**Finding the share of Si replaced by Ge that gives Si (diamond) its wanted mean nearest-neighbour distance**

This search asks at which share of Si replaced by Ge Si (diamond) reaches a mean nearest-neighbour distance of 2.357 Å, within 0.005 Å. The unnamed code with r2SCAN supplies the values. The available runs use 0, 25, 50, 75 and 100 %, and nothing lies in between.

Starting at 75 %, we find 2.419 Å.

We need a second point, because the value is too high and one run does not show the way. At 25 % we get 2.371 Å.

A straight line through the last two runs reaches the target at about 10 %. The nearest available setting is 0 %, and it gives 2.357 Å.

This meets the target of 2.357 Å within the tolerance, after three runs in total.

The next table sums up the runs in the order in which the text describes them.

<table>
<tr><th>share replaced (%)</th><th>mean nearest-neighbour distance (Å)</th></tr>
<tr><td>75</td><td>2.419</td></tr>
<tr><td>25</td><td>2.371</td></tr>
<tr><td>0</td><td>2.357</td></tr>
</table>